Choosing the biaxial strain in its plane that gives ZrHfSe2S2 (single layer) a wanted band gap

The question is at which biaxial strain in its plane the band gap of ZrHfSe2S2 (single layer) reaches 0.53 eV, within 0.02 eV. Calculations with optB86b-vdW in VASP 6.6.1 answer it. The only settings that can be computed are -2, -1, 0, +1 and +2 %.

The search starts at −2 %. The result is 0.40 eV.

The first run was made at a setting at one end of the range, and its value was too low, so only settings on one side remain. The next run therefore uses 0 %, which gives 0.66 eV.

By a linear estimate, the target lies at about −1.0 %. We take the nearest available setting, −1 %. The result is 0.54 eV.

With 0.54 eV at −1 %, the target is met. The search took three runs.